The question addressed is which of 12 crystals that contain germanium has a density of 3.0 g/cm³, within 0.3 g/cm³. The density is calculated one candidate at a time with PBE in GPAW. The following table gives the mean atomic mass, already known, for each candidate.

\begin{tabular}{lrr}
\hline
candidate & structure & mean atomic mass (u) \\
\hline
GeBiSbTe4 & P2/m & 130.54 \\
VSiGe & F222 & 50.55 \\
GeSn2Pb & P3m1 & 129.31 \\
AlFe3Mo3Ge & Pm & 69.37 \\
Ge3Sn8C3 & Cm & 85.97 \\
CsGeI2Br & Pmmm & 107.85 \\
NaLaAl2Ge2 & Pmm2 & 60.19 \\
CoPtGe2 & Pmn2\_1 & 99.82 \\
Hf3Ge2 & P4/mbm & 136.15 \\
Sc3AlGe & Pm-3m & 46.90 \\
SiGe3 & P-3m1 & 61.49 \\
GeSnO4 & I4\_1/a & 42.56 \\
\hline
\end{tabular}

For crystals that contain germanium, it is known from earlier results that a higher mean atomic mass mostly goes with a higher density. Candidates are chosen with this in mind. A first calculation was made for Ge3Sn8C3, giving 5.9 g/cm³. Since the result was too high, Sc3AlGe was chosen next for its lower mean atomic mass of 46.90 u. A value of 3.1 g/cm³ was obtained. The target of 3.0 g/cm³ is met by this crystal, so the search is ended here.